**Al3GaO6 (Pm): the share of Al replaced by In that gives a chosen density**

This search looks for the share of Al replaced by In that gives Al3GaO6 (Pm) a density of 6.14 g/cm³, within 0.10 g/cm³. All runs use PBEsol in VASP. The available settings are 0, 33.3, 66.7 and 100 %. No others can be run.

Starting point: 33.3 %. Result: 5.43 g/cm³. Below target. With one point the trend is unknown, so 0 % is tried next. Result: 4.33 g/cm³. By a straight line through the last two results, the target lies near 55 %. 66.7 % is the closest setting available. It yields 6.13 g/cm³. This is close enough. The search is complete after three runs.

The runs described so far are collected in the table below, first to last.

```
share replaced (%)  density (g/cm³)
33.3                           5.43
0                              4.33
66.7                           6.13
```